A search over strain along [001] under uniaxial stress for a chosen volume per atom of Ge2Sn2Te3Se (Cm)

The aim was to find the strain along [001] under uniaxial stress at which the volume per atom of Ge2Sn2Te3Se (Cm) reached 29.09 Å³, within 0.02 Å³. This was done with PBE calculations in Quantum ESPRESSO 7.5. Runs could be performed only at -3, -2, -1 and 0 %.

The first run, at 0 %, gave 29.55 Å³. At this stage the result was too high. It is known that stretching a crystal usually gives it more volume, so the search moved to −2 %. There the value was 29.20 Å³. A straight line through the last two runs reached the target at about −2.6 %. The nearest available setting was −3 %, which gave 29.10 Å³. This was within the tolerance, and the search ended there.